Screening of crystals of three elements for a target formation energy

The search covers 12 crystals of three elements, with the aim of finding a formation energy of -0.2780 eV/atom (tolerance 0.0600 eV/atom). Candidates were calculated one after another with WC in SIESTA 5.4.2.

The table below lists the volume per atom of each candidate as known from earlier calculations.

```
candidate,structure,volume per atom (Å³)
In2Au3Bi,C2/m,21.9
HfCoBi,half-Heusler,19.1
Ti3VO8,Cmmm,10.2
InBP2,R3m,18.2
AlGaNi2,Heusler,11.9
ZnCd5Te6,P31m,32.7
CdNi4Ge,P-6m2,12.5
TaCo6Mo,P4/mmm,11.4
TaW2N3,P-6m2,10.4
NaBiO2,R-3m,15.3
ZrNb7N8,P2/m,10.8
Nb4Sb2O,P-6m2,18.5
```

The choice of candidates relied on earlier results for crystals of three elements, in which the formation energy is mostly higher where the volume per atom is larger. First, In2Au3Bi was calculated. The result is -0.0004 eV/atom. To lower the result, a candidate with a smaller volume per atom was selected: HfCoBi, with 19.1 Å³. It gives -0.3158 eV/atom. This crystal meets the criterion, and the search stops here.